**Minimum direct gap of ZnPbSeS (P3m1) as a function of pressure**

The aim is to find the pressure for which ZnPbSeS (P3m1) has a minimum direct gap of 0.88 eV, to within 0.01 eV. Calculations with WC, carried out in SIESTA 5.4.2, serve this purpose. For this purpose, computations are limited to the values 0, 2, 4 and 6 GPa.

The starting point is 0 GPa, which gives 0.94 eV. A result above the target at the outermost setting leaves only one direction open for the search. The calculation proceeds to 2 GPa, which gives 0.91 eV. A straight line fitted to the last two values meets the target at approximately 4.0 GPa. The run at 4 GPa, the setting closest to this estimate, returns 0.88 eV. This result meets the target of 0.88 eV: at 4 GPa, the value is 0.88 eV. The search required three runs in total.

The table that follows lists each run in the order in which it was made.

| pressure (GPa) | minimum direct gap (eV) |
|---|---|
| 0 | 0.94 |
| 2 | 0.91 |
| 4 | 0.88 |